For 12 crystals of three elements, the effective hole mass is calculated successively with r2SCAN in the unnamed code until one is found with a value of 1.80 mₑ, within 0.06 mₑ.

For each candidate the minimum direct gap is known from prior calculations, as set out below.

```
candidate                  minimum direct gap (eV)
Cd5S4O (I-4m2)                                 1.2
YGa2N3 (Cmcm)                                  1.2
CsBaBr3 (Pnma)                                 5.0
Ca6SeS5 (P-62m)                                3.2
ZrHf3O8 (P1)                                   4.9
PbTiO3 (cubic perovskite)                      1.9
YSc2N3 (P2_1/m)                                0.4
MgZn2Se3 (Pmm2)                                2.2
NbBiO4 (Cmc2_1)                                3.2
Pb3SeS2 (I4/mmm)                               0.6
GeSn3O8 (C2/m)                                 1.8
LiCuS (P4_2/mmc)                               0.8
```

Among crystals of three elements, previous calculations indicate that a larger minimum direct gap generally accompanies a larger effective hole mass. The search is directed accordingly.

The first candidate is GeSn3O8, and its effective hole mass comes out at 1.45 mₑ.

Since the value falls short of the target, the search turns to a crystal with a larger minimum direct gap, namely MgZn2Se3 (2.2 eV). The result is 0.37 mₑ.

The result for MgZn2Se3 moved away from the target, contrary to the rule of thumb, which shows that the minimum direct gap does not determine the outcome alone. The search continues nonetheless. As the result is too low, CsBaBr3 is chosen next, its minimum direct gap of 5.0 eV being larger. It produces 1.82 mₑ.

This crystal thus satisfies the condition of the search, which ends here.